### A target density of states near the Fermi level among crystals that contain cobalt

The target is a density of states near the Fermi level of 0.324 states/eV per atom, with a tolerance of 0.040 states/eV per atom, among 11 crystals that contain cobalt. Each candidate is calculated in turn with rev-vdW-DF2 in VASP 6.6.1. These calculations start from structures that had already been relaxed with PBEsol.

Below, each candidate is shown with its mean atomic mass, which is available in advance.

```
candidate,mean atomic mass (u)
NbCoAgRu (Pmmm),90
CoNiSi2 (Pmc2_1),43
Co7Ir (Fmmm),76
CoNiCuPt (Pmmm),94
Co2Cu (P2/m),60
AlCoCuRu (P4mm),63
FeCoNiPt (Pmmm),92
Co5Si3Ge2 (P4/mmm),52
MnCoNiPt (Pmmm),92
In2Co2Au (P3m1),109
ZrCo2Si2 (I4/mmm),53
```

Earlier results for crystals that contain cobalt show that those with a higher mean atomic mass mostly have a higher density of states near the Fermi level. This guides the choice of candidates.

1. The search begins with AlCoCuRu, which gives 1.215 states/eV per atom.
2. That is too high, so a crystal with a lower mean atomic mass comes next: CoNiSi2, with 43 u. It gives 0.329 states/eV per atom.

This crystal is the one that was looked for, found after two runs.